Strain along [0001] under uniaxial stress and the band gap of MgZnO2 (R-3m)

We look for the strain along [0001] under uniaxial stress that brings the band gap of MgZnO2 (R-3m) to 2.322 eV (tolerance 0.010 eV), calculating with LDA in GPAW. The crystal structures were relaxed beforehand with PBE. The calculations can be run at -1.2, 0, +1.2 and +2.4 % and at no other settings.

At 0 %, the calculation gives 2.365 eV.

The result lies above the target. To find the direction, a second run at -1.2 % follows, giving 2.428 eV.

The last two runs, joined by a straight line, point to about +0.8 %. The closest setting we can use is +1.2 %, giving 2.295 eV.

The closest result is 2.295 eV for +1.2 %, which is still outside the tolerance. Its neighbour setting gives a result on the other side of 2.322 eV, so the target lies between 0 % and +1.2 %. A straight line through both results crosses the target at about +0.7 %.